The pressure is sought at which AlB7N8 (Imm2) has a minimum direct gap of 2.623 eV, with a tolerance of 0.008 eV. Calculations with vdW-DF-cx in Quantum ESPRESSO 7.5 decide the question. The geometries were taken from a prior relaxation with PBE+D3(BJ). Only the settings 0, 1.5, 3 and 6 GPa can be computed.

The search begins at 6 GPa, where the value obtained is 2.471 eV. An extreme setting was used first and gave a value below the target. The search is thus confined to the settings on the opposite side, of which 3 GPa is taken next. It yields 2.523 eV. The last step fell short of the target. A run further along, at 1.5 GPa, yields 2.556 eV. A straight line through the last two runs reaches the target at about −1.5 GPa. The nearest available setting is 0 GPa, which gives 2.624 eV. The deviation from 2.623 eV is within the tolerance. The search is complete after four runs.